Goal: a volume per atom of 11.31 Å³ for Hf3SiO8 (Immm), within 0.01 Å³, set by strain along [010] under uniaxial stress. All runs are PBEsol calculations in VASP 6.6.1. Only the following settings are available for runs: -1.6, -0.8, 0, +0.8 and +1.6 %.

Run 1 is at 0 %: 11.17 Å³. Stretching a crystal usually gives it more volume. As the value is too low, +0.8 % is the next setting to try. It gives 11.24 Å³. From a straight line through the last two points, the target lies near +1.60 %. At +1.6 %, the nearest setting, the result is 11.31 Å³. The result lies within the tolerance, and no further runs are needed.

All runs are collected in the following table in the order of execution.

```
strain (%)	volume per atom (Å³)
0	11.17
0.8	11.24
1.6	11.31
```